We want to know at what biaxial strain in the (0001) plane the mean nearest-neighbour distance of GeTe (R3m) comes to 2.7971 Å, give or take 0.0020 Å. To find out, we run PBEsol in GPAW 26.7.0. Runs can only be done at the following settings: -2.4, -1.6, -0.8 and 0 %.

At 0 %, our first calculation gives 2.8312 Å. A value that is too high has to be corrected, and because stretching a crystal usually moves its atoms apart, the correction means going to -0.8 %. That run gives 2.8198 Å. Drawing a straight line through the last two results, the target lies near -2.39 %. The nearest available setting, -2.4 %, gives 2.7973 Å. This value is close enough to the target, and we stop after three runs.